### Screening crystals of three elements for a given elastic constant C44

We search 9 crystals of three elements for an elastic constant C44 of 43.85 GPa, within 3.00 GPa. Each candidate is calculated in turn with PBEsol in the unnamed plane-wave code. Earlier calculations provide the volume per atom for each candidate, as listed in the table.

```
candidate           volume per atom (Å³)
BaCd2Sb2 (P-3m1)                  31.366
ThAl8Pd4 (I4/mmm)                 16.223
LiScO2 (P4_12_12)                 12.746
In2GeTe (I-42d)                   32.252
K2Na3Br5 (I4/mmm)                 29.994
GaInSe3 (P6_3/mmc)                24.573
ZrTaAl2 (P4/mmm)                  17.457
MoSnO4 (I4_1md)                   11.747
ScAgS2 (P-42_1m)                  18.513
```

For crystals of three elements, a larger volume per atom mostly goes with a lower elastic constant C44. The search uses this trend to pick candidates.

The search begins with GaInSe3, which gives an elastic constant C44 of 26.08 GPa. Too low. The next candidate should have a smaller volume per atom. ScAgS2, at 18.513 Å³, gives 43.43 GPa. The crystal matches the target within the tolerance. The search ends.